A chosen lattice parameter a for TiWO5 (I4mm), reached by varying the pressure

The target for TiWO5 (I4mm) is a lattice parameter a of 5.0973 Å, within 0.0020 Å. The setting to find is the pressure, and PET-MAD-S 1.6+D3(BJ) calculations in UPET 0.3.1 are used for it. The available settings are 0, 3, 6, 9 and 12 GPa, and no others.

A first run at 0 GPa comes out at 5.1238 Å. We are too high at the moment. Since pressure usually shortens the lattice parameters, 3 GPa is the sensible next step. It comes out at 5.1078 Å. The linear estimate from the last two runs is about 5.0 GPa. The closest available setting is 6 GPa, and it gives 5.0963 Å. Good enough. The search is finished.